At which pressure does the volume per atom of AlRh (CsCl type) reach 12.864 Å³ within 0.030 Å³? Determined by calculations with PBEsol in Quantum ESPRESSO. Calculations can be run at 0, 2.5, 5, 7.5 and 10 GPa and at no other settings.

Starting at 0 GPa, the result is 13.136 Å³.

The result is too high, and pressure lowers the volume per atom. The search therefore continues with 5 GPa, giving 12.846 Å³.

That matches 12.864 Å³ within tolerance, and the search stops here, after two runs.